Adjusting share of Zn replaced by Cd to reach a chosen density in ZnO (zinc blende)

Target: a density of 5.94 g/cm³ for ZnO (zinc blende), within 0.04 g/cm³. To get there, the share of Zn replaced by Cd is changed and each run is calculated in SevenNet with SevenNet-0. The available settings are 0, 25, 50, 75 and 100 %, and no others can be run.

Beginning with 100 %, the value comes out at 6.25 g/cm³.

With the first run at the end of the range and the result too high, the search can only go one way. 50 % comes next and gives 5.97 g/cm³. Done after two runs. The setting 50 % gives 5.97 g/cm³.